Screening silicon-doped crystals by substitution energy

The question is which of these 8 silicon-doped crystals has a substitution energy of -0.531 eV, within 0.100 eV. The substitution energy is calculated with HSE06 in the unnamed code, one candidate at a time. Earlier calculations already provide the change in volume per atom of all candidates:

\begin{tabular}{lrrr}
\hline
candidate & crystal structure & defect & change in volume (\%) \\
\hline
TiAlCu2 & Heusler & Si-doped, cell of 32 atoms & -0.6 \\
Mo2C & P-31m & Si-doped, cell of 27 atoms & 3.4 \\
InAs & rock salt & Si-doped, cell of 32 atoms & 0.0 \\
Hf2Ge & I4/mcm & Si-doped, cell of 24 atoms & -0.4 \\
Cu2GeO4 & I4\_1/amd & Si-doped, cell of 28 atoms & -0.8 \\
Ti2GaC & P6\_3/mmc & Si-doped, cell of 32 atoms & -0.9 \\
Ba2SnO4 & I4/mmm & Si-doped, cell of 35 atoms & -3.2 \\
TaGe2 & P6\_222 & Si-doped, cell of 27 atoms & -0.6 \\
\hline
\end{tabular}

Among silicon-doped crystals, a larger change in volume per atom has mostly gone with a higher substitution energy in earlier results, so the next candidate is chosen accordingly.

For Si-doped Mo2C, the first candidate, the result is 2.819 eV.

That is too high, so the next pick has a smaller change in volume per atom: Si-doped InAs, with 0.0 %. It gives 1.329 eV.

The result is above the target, so I moved to a crystal with a smaller change in volume per atom, namely Si-doped Ti2GaC at -0.9 %. It gives -0.165 eV.

The last result lies above the target. Going to a smaller change in volume per atom, the choice is Si-doped Ba2SnO4 with -3.2 %, giving -2.147 eV.

After four runs, the search ends without a match. Going by the results so far and the rule that guided the search, the crystal we want should have a change in volume per atom between -3.2 % and -0.9 %, but none of the untried candidates falls in that window. The closest result was that of Si-doped Ti2GaC, at -0.165 eV.